Finding a suitable electron affinity among films with (11-20) faces

This page records a search among 10 films with (11-20) faces for an electron affinity of 2.051 eV (tolerance 0.100 eV). Each candidate was calculated individually with optB88-vdW as implemented in SIESTA. The geometries were taken from an earlier relaxation performed with PBEsol.

The following table lists the band gap of each candidate, taken from earlier calculations.

| candidate | crystal structure | film | band gap (eV) |
|---|---|---|---|
| InAgO2(11-20) | R-3m | 6.6 Å | 0.606 |
| Pb2SeS(11-20) | P3m1 | 10.4 Å | 0.492 |
| AlBiO3(11-20) | R3c | 10.7 Å | 2.138 |
| Sn2SeS(11-20) | R-3m | 4.1 Å | 1.268 |
| GaIn2P3(11-20) | P3m1 | 4.1 Å | 1.822 |
| AlInO3(11-20) | R3c | 5.2 Å | 1.669 |
| Sn2TeS(11-20) | R-3m | 8.5 Å | 0.699 |
| ScAl2B3N6(11-20) | – | 9 Å, Sc at the surface | 2.406 |
| SrCa4S5(11-20) | R-3m | 8.1 Å | 2.322 |
| TlBiTeSe(11-20) | R3m | 6.6 Å | 0.291 |

For films with (11-20) faces, earlier results indicate that the electron affinity is mostly smaller where the band gap is larger. The choice of candidates follows this tendency.

The search begins with AlInO3(11-20), which gives 5.011 eV. The value lies above the target. ScAl2B3N6(11-20), whose band gap is larger at 2.406 eV, is therefore calculated next and gives 1.035 eV. Linear estimate from the last two results: a band gap of about 2.218 eV. The closest remaining candidate is AlBiO3(11-20), at 2.138 eV. It gives 3.961 eV. The last two results define a straight line. It reaches the target at a band gap of about 2.313 eV. Among those left, SrCa4S5(11-20) is closest, at 2.322 eV, and gives 2.003 eV. This is the crystal that was looked for, and the search concludes after four runs.